The question for Co2Ni2Si3Ge (Pm) is which biaxial strain in the (001) plane puts its volume per atom at 12.221 Å³, allowing 0.009 Å³ either way. We find out with PET-OMat-S calculations in UPET 0.3.1. Calculations were possible only at -1.5, -1, -0.5 and 0 %.

We start at 0 %, which gives 12.352 Å³. The value so far is too high. Since stretching a crystal usually gives it more volume, the next setting should lie on the side that corrects this, so we try −1 %, which gives 12.227 Å³. That is close enough to the target of 12.221 Å³, and the search stops after two runs.